## Screening crystals of space group P4/mmm by volume per atom

The aim was to find, among 11 crystals of space group P4/mmm, one whose volume per atom is 15.00 Å³ to within 0.10 Å³, calculating candidates one after another with CHGNet 0.3.0 in the chgnet package.

The table gives the known mean atomic mass of every candidate.

```
candidate  mean atomic mass (u)
La2TiMnO6                 47.66
CsGaRe2O6                 67.10
Ba2NbRuO6                 56.46
La2MnFeO6                 48.46
ScAlN2                    24.99
AlFeBi2O6                 59.68
ZrHfO4                    55.62
ZrNbPb2O6                 69.45
La2MnAlO6                 45.57
PtRh                     149.00
HfNbPb2O6                 78.18
```

The choice is guided by earlier results for crystals of space group P4/mmm, in which a higher mean atomic mass mostly came with a larger volume per atom.

1. The search began with ZrHfO4, with a result of 11.12 Å³.
2. This is too low, so we turned to a crystal with a higher mean atomic mass: PtRh, whose mean atomic mass is 149.00 u, gives 14.94 Å³.

This lies within the tolerance around the target of 15.00 Å³, so this crystal is the one sought, found after two runs.